The aim was to find the biaxial strain in the (0001) plane that brings the volume per atom of MoSeS (P-6m2) to 17.787 Å³, within a tolerance of 0.030 Å³, on the basis of PBE+D3(BJ) calculations carried out in VASP 6.6.1. Runs can be carried out only at -2.25, -1.5, -0.75 and 0 %, with no intermediate settings.

The search starts at 0 % with a result of 18.445 Å³.

It is known that stretching a crystal usually gives it more volume. As the value reached so far is too high, the search moves to the side this points to, where -0.75 % gives 18.220 Å³.

According to a linear estimate from the last two runs, the target is reached at about -2.19 %. At -2.25 %, the closest available setting, we find 17.776 Å³.

The run at -2.25 % gives 17.776 Å³ and thus meets the target, which completes the search after three runs.

A full record of these runs, arranged in the order in which they were performed, is given in the table that follows.

| strain (%) | volume per atom (Å³) |
|---|---|
| 0 | 18.445 |
| -0.75 | 18.220 |
| -2.25 | 17.776 |